This study seeks the biaxial strain in the (001) plane that brings the density of GeSe (rock salt) to 6.04 g/cm³, within 0.03 g/cm³, by means of PBEsol calculations with the unnamed plane-wave code. Runs could be performed exclusively at -1.5, 0, +1.5 and +3 %, and no intermediate settings were considered.

At 0 %, the first result is 5.86 g/cm³.

The value obtained so far is too low. Since stretching a crystal usually lowers its density, the next run used -1.5 %, which gave 6.03 g/cm³. The result agrees with the target of 6.04 g/cm³ within the tolerance, which concludes the search.